# Locating the biaxial strain in the (001) plane at which TiNbN2 (P4/mmm) attains a prescribed mean nearest-neighbour distance

Calculations with PBEsol in VASP are used to determine the biaxial strain in the (001) plane at which TiNbN2 (P4/mmm) attains a mean nearest-neighbour distance of 2.1383 Å, to within 0.0020 Å. Only the settings -2.4, -1.6, -0.8 and 0 % are open to calculation, which means that the value in question has to be located within this fixed set.

We begin at 0 %, where the calculation gives 2.1425 Å. It is known that stretching a crystal usually moves its atoms apart. With the current value too high, this fixes the side on which the search must continue, and the run with −1.6 % returned 2.1208 Å. The target is now bounded by the results at −1.6 % and 0 %. A run at −0.8 %, which lies between the two, gives 2.1380 Å. This lies within the tolerance, and the search ends here. Interpolating between the runs, one would reach exactly 2.1383 Å at about −0.747 %.